## Finding the share of Rh replaced by Co that gives HfRh3Ir3As4 (Amm2) the wanted lattice parameter b

The task is to find the share of Rh replaced by Co that brings the lattice parameter b of HfRh3Ir3As4 (Amm2) to 7.312 Å, within 0.010 Å, using PBE in VASP. Our options for the calculation are 0, 33.3, 66.7 and 100 %. Any answer has to be one of these.

Our first run is at 100 %, and it returns 7.102 Å. Because the first run used an extreme setting and undershot, every remaining candidate lies on the same side. Next up is 66.7 %, and it comes out at 7.241 Å.

Still short of the target after that step, so the next run goes further, to 33.3 %. It gives 7.267 Å. We moved toward the target but fell short. Continuing in the same direction to 0 % gives 7.310 Å. This one meets the target, since 0 % gives 7.310 Å, and we needed four runs to get there.